Which of 8 point defects in crystals that contain magnesium has a change in volume per atom of -0.32 %, within 0.08 %? This is found by calculations with r2SCAN in GPAW 26.7.0, one candidate at a time. For each candidate, distance to the site's neighbours has already been calculated. The results are given in the table.

```json
[
  {"candidate": "MgGa2SnAs4", "crystal structure": "I-42m", "defect": "Tl-doped, cell of 32 atoms", "mean distance to neighbours (Å)": 2.673},
  {"candidate": "MgHgSe2", "crystal structure": "P6_3mc", "defect": "Te-doped, cell of 32 atoms", "mean distance to neighbours (Å)": 2.758},
  {"candidate": "MgCuSn", "crystal structure": "half-Heusler", "defect": "Cd-doped, cell of 24 atoms", "mean distance to neighbours (Å)": 2.691},
  {"candidate": "Mg2Ge", "crystal structure": "antifluorite", "defect": "In-doped, cell of 24 atoms", "mean distance to neighbours (Å)": 2.805},
  {"candidate": "MgScSe2I", "crystal structure": "I-4m2", "defect": "Zr-doped, cell of 25 atoms", "mean distance to neighbours (Å)": 2.603},
  {"candidate": "MgGa3", "crystal structure": "P6_3/mmc", "defect": "Al-doped, cell of 24 atoms", "mean distance to neighbours (Å)": 2.913},
  {"candidate": "BaMg2Bi2", "crystal structure": "P-3m1", "defect": "25% Sn", "mean distance to neighbours (Å)": 2.958},
  {"candidate": "MgCdC2O6", "crystal structure": "R-3", "defect": "Ca-doped, cell of 40 atoms", "mean distance to neighbours (Å)": 2.285}
]
```

Among point defects in crystals that contain magnesium, a larger distance to the site's neighbours has mostly been found together with a smaller change in volume per atom. The choice of candidates is guided by this.

1. The search begins with Cd-doped MgCuSn. It gives 0.49 %.
2. This is too high. So a crystal with a larger distance to the site's neighbours is taken next: In-doped Mg2Ge, with 2.805 Å. It gives 0.96 %.
3. Against the rule of thumb, In-doped Mg2Ge led away from the target. Clearly, the distance to the site's neighbours does not decide everything. Further candidates are tried. To lower the result, a candidate with a larger distance to the site's neighbours is needed, and BaMg2Bi2 with 25% Sn (2.958 Å) is calculated next, giving -0.52 %.
4. By a linear estimate, a distance to the site's neighbours of about 2.937 Å is needed. The closest remaining candidate is Al-doped MgGa3 (2.913 Å). The result is -0.33 %.

The crystal sought has therefore been found.